This entry documents a search for the share of Sb replaced by As at which ScSbTeSe2 (R3m) attains an effective hole mass of 0.176 mₑ (tolerance 0.007 mₑ), using PBE+D3(BJ) in VASP. Results exist for the settings 0, 25, 50 and 75 % only. Intermediate settings were not computed.

Starting at 25 %, the value obtained is 0.230 mₑ. As the result exceeds the target and its dependence is not yet known, a further run is made at 50 %. It gives 0.191 mₑ.

Moving further in the same direction, the next run is made at 75 %. It gives 0.158 mₑ. For this entry no available setting is accepted. The target, 0.176 mₑ, falls between the results at 50 % and 75 %, two neighbouring settings, and neither is within the tolerance. The closest value, 0.191 mₑ, comes from 50 %. On a straight line between the two results the target corresponds to about 61 %.